**Finding the pressure that gives CeTi2Ga2Sb (P4mm) a chosen lattice parameter c**

Here we search for the pressure that brings the lattice parameter c of CeTi2Ga2Sb (P4mm) to 7.7286 Å, to within 0.0050 Å. Each trial is a calculation with PBE in VASP 6.6.1. Only 0, 0.5, 1 and 2 GPa are available as settings for the runs, and any answer must be chosen from among them.

A first run at 0 GPa gives us 7.7565 Å. Because the current value is too high, we need to push it the other way. Here a basic physical fact helps: pressure usually shortens the lattice parameters. Following it, we choose 1 GPa and obtain 7.7083 Å.

The last two runs define a straight line that crosses the target at around 0.58 GPa. At 0.5 GPa, the closest setting to that, the result is 7.7320 Å. This is close enough to 7.7286 Å to count as a match, so no further runs are needed. In total we made three runs.